### Candidates among crystals that contain boron for a required density

A density of 5.63 g/cm³, within 0.30 g/cm³, was sought among 12 crystals that contain boron by calculating one candidate at a time with PET-OMAD-S in UPET.

Each candidate's mean atomic mass, known beforehand, is shown below.

```
candidate,structure,mean atomic mass (u)
B4Sb2AsP,Cm,49.08
BPS4,I-4,28.34
AlBN2,R-3m,16.45
BPO4,I-4,17.63
Ti3Ta3Si2B,P31m,83.71
ScB2N3,C2/m,18.10
GaB3Sb2N2,P3m1,46.71
Al2BAsN4,Cm,24.47
Al3InBAs5,R3m,58.12
In4B2AsP5,Pm,59.22
ScGa2BN4,Pm,31.41
Rh5B4,P6_3/mmc,61.98
```

Earlier results for crystals that contain boron show that those with a higher mean atomic mass mostly have a higher density. This relation was used to guide the choice of candidates.

For Ti3Ta3Si2B, the first candidate, the calculation gave 9.47 g/cm³.

The target having been exceeded, GaB3Sb2N2 was chosen for its lower mean atomic mass of 46.71 u. Its calculation gave 5.86 g/cm³.

Since the result corresponds to the target of 5.63 g/cm³, this crystal was taken as the one sought.